# Which of the films that contain oxygen has the wanted electron affinity

I looked for an electron affinity of 1.7 eV, within 0.1 eV, among 12 films that contain oxygen. Each candidate was calculated in turn, using revPBE in SIESTA 5.4.2. All crystal structures come from an earlier relaxation with PBEsol.

The table lists the band gap of every candidate. These values come from earlier calculations.

| candidate | crystal structure | film | band gap (eV) |
|---|---|---|---|
| BaScIO2(100) | Cmcm | 6.0 Å | 2.55 |
| InCuO2(11-20) | R-3m | 6.6 Å | 0.43 |
| ZrTiO4(100) | C2/m | 10.1 Å | 1.97 |
| La2MgTiO6(010) | P2_1/c | 11.1 Å | 2.95 |
| LuYO3(11-20) | P3m1 | 7.2 Å | 3.06 |
| Sr2HfSnO6(100) | I4/m | 11.4 Å | 2.79 |
| HfTiO4(010) | P2_12_12 | 10.2 Å | 2.92 |
| MgGeO3(100) | C2/m | 12.4 Å | 3.13 |
| Y3AlO6(010) | Cm | 3.5 Å | 3.26 |
| HfSiO4(110) | I4_1/amd | 11.6 Å | 4.71 |
| HfO2(100) | P4_2/nmc | 8.9 Å | 3.45 |
| SnO2(001) | rutile | 4.8 Å | 0.47 |

Earlier results for films that contain oxygen show that those with a larger band gap mostly have a smaller electron affinity. I used that to pick the next candidate. The first candidate was BaScIO2(100). Its electron affinity came out at 3.0 eV. That is too high, so I picked a crystal with a larger band gap: Y3AlO6(010), at 3.26 eV. It gave 1.6 eV. That matches 1.7 eV within the tolerance. This is the one. It took two runs.